We run Quantum ESPRESSO 7.5 with PBE at several values of the biaxial strain in the (001) plane until the band gap of CsBr (rock salt) lies within 0.007 eV of 4.368 eV. We restrict the calculations to the settings -4.5, -3, -1.5 and 0 %, since the setup admits no others.

The first run, at 0 %, gives 4.274 eV. The value from the first run is too low. That run used an extreme setting, so the search moves to the one side left open and tries −3 %. The result is 4.371 eV. The value falls within the tolerance. We stop the search.